# Dependence of the volume per atom of RbPbBr3 (cubic perovskite) on pressure

This section determines the pressure at which the volume per atom of RbPbBr3 (cubic perovskite) reaches 34.2 Å³, within 0.3 Å³. The question is answered by calculations with SCAN in VASP. Only the settings 0, 2, 4 and 6 GPa are accessible to calculation.

The starting point is 0 GPa, which gives 40.9 Å³.

The result so far is too high. The relation that pressure lowers the volume per atom determines the side on which the search continues, and the calculation at 2 GPa yields 38.0 Å³.

The last two runs, joined by a straight line, indicate the target at roughly 4.6 GPa. The closest setting that can be used is 4 GPa, where the result is 35.9 Å³.

A straight line through the last two runs reaches the target at about 5.6 GPa. The nearest available setting is 6 GPa, which gives 34.3 Å³.

With this result the target of 34.2 Å³ is met within the tolerance, and the search is complete.

The runs described above are listed in the following table in the order in which they were carried out.

| pressure (GPa) | volume per atom (Å³) |
|---|---|
| 0 | 40.9 |
| 2 | 38.0 |
| 4 | 35.9 |
| 6 | 34.3 |